The biaxial strain in the (001) plane is sought at which Ga2SbAs (P-4m2) has a strain normal to the plane of −1.1 %, to within 0.3 %. The strain normal to the plane is calculated with MACE-MPA-0 using MACE. Runs can be performed at -2.4, -1.2, +1.2 and +2.4 %, and at no other setting.

Run 1 is made at −2.4 % and gives 2.5 %.

It is known that a crystal that is stretched in a plane usually gets thinner across it. As the value was too high, the search moved to −1.2 %, and the result was 1.3 %.

A linear estimate based on the last two runs points to about +1.2 %, and the nearest available setting, +1.2 %, yields −1.3 %.

This lies within the tolerance of the target value, and the search ends here.